This search finds the strain along [110] under uniaxial stress that brings the mean nearest-neighbour distance of Sn (diamond) to 2.836 Å, with a tolerance of 0.001 Å. All runs were done with r2SCAN in VASP. For this question, the choice is limited to -3, -2, -1 and 0 %, since those are the only settings at which runs are possible.

Starting at 0 %, we obtain 2.844 Å.

The current value is too high, and stretching a crystal usually moves its atoms apart. This points to -1 % as the next setting. The run gives 2.836 Å.

This falls inside the tolerance, so no further runs are needed. In total the search took two runs.